**Matching a desired formation energy within crystals that contain lanthanum**

This study searches 10 crystals that contain lanthanum for a formation energy of -2.16 eV/atom within 0.06 eV/atom. Each candidate is evaluated in turn with PBEsol as implemented in the unnamed plane-wave code. Previously computed values of the volume per atom are collected for all candidates in the following table.

| candidate | structure | volume per atom (Å³) |
|---|---|---|
| LaRuSi3 | I4mm | 17.71 |
| La3Mo2N3O4 | I-4m2 | 13.31 |
| La2NiSiS6 | P4/mmm | 18.54 |
| NaLaSn2O6 | P4/mmm | 13.18 |
| LaNi2Si2 | I4/mmm | 15.87 |
| LaCeRu2Sn2 | P-6m2 | 21.84 |
| CaLa2SiO6 | R-3 | 12.21 |
| La2TiFeS6 | Fm-3m | 18.72 |
| La4Pt4BiSb3 | P-43m | 26.09 |
| La3InO | Pm-3m | 25.19 |

In the case of crystals that contain lanthanum, earlier work shows that a larger volume per atom is largely associated with a higher formation energy, and the search is steered accordingly.

1. The initial calculation, for LaCeRu2Sn2, returns a formation energy of -0.39 eV/atom.
2. With the value too high, a smaller volume per atom is sought, and CaLa2SiO6 (12.21 Å³) is selected. It returns -3.24 eV/atom.
3. A linear estimate from the last two results suggests that the target corresponds to a volume per atom near 15.86 Å³. The nearest remaining candidate is LaNi2Si2, with 15.87 Å³, which yields -0.82 eV/atom.
4. Joining the two most recent results with a straight line indicates a volume per atom of roughly 13.84 Å³. La3Mo2N3O4, at 13.31 Å³, is the closest remaining choice and returns -2.13 eV/atom.

This crystal thus satisfies the target, and the search ends after four runs in total.